# Search over pressure for a target mean nearest-neighbour distance of SiS2 (P3_221)

The aim is to find the pressure at which SiS2 (P3_221) has a mean nearest-neighbour distance of 2.1301 Å, within 0.0009 Å. Each run is an r2SCAN-L calculation in VASP 6.6.1. The available settings are 0, 1.5, 3 and 4.5 GPa, and runs at any other setting are not possible.

Starting at 0 GPa gives 2.1372 Å.

Pressure usually brings the atoms closer together. With the value too high, 1.5 GPa is the next setting, and it yields 2.1302 Å. That meets the target of 2.1301 Å. Search complete.